## The biaxial strain in the (0001) plane at which BaSrO2 (R-3m) reaches the wanted minimum direct gap

For BaSrO2 (R-3m), we want a minimum direct gap of 2.54 eV (within 0.01 eV) and ask which biaxial strain in the (0001) plane gives it. Calculations with PBE in VASP 6.6.1 were used to find out. The calculations could be done at -4.5, -3, -1.5 and 0 % only.

At 0 %, the result is 2.59 eV.
The value from the first run, at the extreme setting, was too high. With only one direction left to go, we moved on to -1.5 %. This run gave 2.55 eV.
That lies within the tolerance of the target, so no more runs are needed.